# Targeting a given shear modulus within crystals of three elements

Target: a shear modulus of 47.7 GPa within 2.0 GPa, among 11 crystals of three elements. Each candidate was calculated individually with r2SCAN using VASP. Values of the mean nearest-neighbour distance from earlier calculations are collected below for all candidates.

\begin{tabular}{lrr}
\hline
candidate & structure & mean nearest-neighbour distance (Å) \\
\hline
Cd4TeS3 & P3m1 & 2.58 \\
Ga4AsP3 & I-42m & 2.37 \\
Cd4SeS3 & Amm2 & 2.56 \\
Sr3PbO & Pm-3m & 2.80 \\
Ga2InAs3 & P3m1 & 2.48 \\
Ca5Se4S & Immm & 2.93 \\
Sr3BiN & Pm-3m & 2.83 \\
YSc4N5 & I4/m & 2.23 \\
Cd2SnO4 & Pbam & 2.13 \\
Al2AsP & R3m & 2.39 \\
Sc3AlGe & Pm-3m & 2.71 \\
\hline
\end{tabular}

The choice of candidates relied on earlier results for crystals of three elements, in which the shear modulus is mostly lower where the mean nearest-neighbour distance is larger.

The first candidate is Cd4TeS3, with a shear modulus of 16.0 GPa.

Since the value falls short of the target, Ga4AsP3 was taken next because of its smaller mean nearest-neighbour distance of 2.37 Å. The result is 55.4 GPa.

Connecting the last two results by a straight line gives a mean nearest-neighbour distance of about 2.41 Å for the target. The next candidate, Al2AsP (2.39 Å), gives 48.4 GPa.

This crystal meets the criterion, and the search stops here.